### Screening crystals that contain sulfur for a given formation energy

Which of 11 crystals that contain sulfur has a formation energy of −0.1653 eV/atom, within 0.0400 eV/atom? We compute the formation energy one candidate at a time with PBEsol in VASP 6.6.1. The mean atomic mass is already known for all candidates:

| candidate | structure | mean atomic mass (u) |
|---|---|---|
| Li4Nb4S7O | Cm | 40.0 |
| TiSnPb2S6 | Amm2 | 77.3 |
| Zn6SeS5 | C2/m | 52.6 |
| Cd2PbS3 | Imm2 | 88.0 |
| HgPdS2 | P3m1 | 92.8 |
| Ti2GaTlS6 | Pmm2 | 56.2 |
| CsK3S6 | Cm | 44.3 |
| Li4SO3 | P3m1 | 13.5 |
| NaAlS2 | I4_1/amd | 28.5 |
| Na2Be3S4 | P-6m2 | 22.4 |
| Cd2Hg4Sn2Te7S | I4/mmm | 136.9 |

The choice is guided by earlier results for crystals that contain sulfur: where the mean atomic mass is higher, the formation energy is mostly higher.

We start with Ti2GaTlS6, which gives −0.7718 eV/atom.

Too low. Next is Cd2PbS3, with the higher mean atomic mass of 88.0 u, giving −0.4934 eV/atom.

The last two results, joined by a straight line, suggest a mean atomic mass of roughly 125.5 u. The remaining candidate nearest to it, Cd2Hg4Sn2Te7S at 136.9 u, yields −0.1603 eV/atom.

The result is within tolerance, so this is the crystal sought, and the search ends after three runs.